We search for the strain along [001] under uniaxial stress at which the volume per atom of SrSn2PbO6 (I-42m) reaches 13.782 Å³ within 0.010 Å³, using MACE-MPA-0 calculations in MACE 0.3.16. The available settings are limited to -2, -1, 0, +1 and +2 %.

We start at 0 % and obtain 13.832 Å³.

We know that stretching a crystal usually gives it more volume. As the present value is too high, the search continues with −2 % and obtains 13.736 Å³.

A straight line through the last two runs reaches the target at about −1.0 %. The nearest available setting is −1 %, which gives 13.783 Å³.

This lies within the tolerance of the target, and the search ends here.